In this example we have 9 crystals of three elements and want to find one whose minimum direct gap is 1.043 eV, within 0.100 eV. The minimum direct gap is calculated for one candidate at a time, using PBEsol0 in PySCF 2.15.1. It is important to know that the atomic positions and cell shapes came from an earlier relaxation with PBEsol.

To guide the search, we use the mean atomic mass, which is already known for every candidate and is listed in the following table.

```
candidate  structure  mean atomic mass (u)
Sc2GaN3        P-3m1                    34
GaAlP2          P3m1                    40
GaAlAs2         P3m1                    62
Cd4TeS3         P3m1                    84
GaAlSb2         P3m1                    85
KCuTe       P6_3/mmc                    77
In3As2P        I-4m2                    88
GaAlN2          P3m1                    31
ScAlN2          P3m1                    25
```

To choose among the candidates, we rely on earlier results for crystals of three elements. In those, a higher mean atomic mass has mostly been accompanied by a smaller minimum direct gap. The first candidate is GaAlP2, and the calculation gives a minimum direct gap of 3.026 eV. This is too high, so we next try a crystal with a higher mean atomic mass: KCuTe, whose mean atomic mass is 77 u. It gives 2.069 eV. Since the result is too high, the next candidate should have a higher mean atomic mass. In3As2P, at 88 u, gives 0.992 eV. So this is the crystal we were looking for, with a result close enough to 1.043 eV. The search took three runs.